### Dependence of the lattice parameter c of NbB2 (P6/mmm) on share of B replaced by Al

The share of B replaced by Al at which NbB2 (P6/mmm) attains a lattice parameter c of 3.305 Å, within 0.001 Å, is sought through calculations with PBEsol in the unnamed code. Results are available solely for 0, 2.78, 6.25 and 12.5 %.

Run one, at 2.78 %, gives 3.300 Å.
As the value is too low and the trend unknown, a second run at 12.5 % yields 3.313 Å.
A linear estimate places the target at about 6.5 %. The run at the nearest setting, 6.25 %, yields 3.304 Å.
As this lies within the tolerance, no further runs are needed. The search took three runs.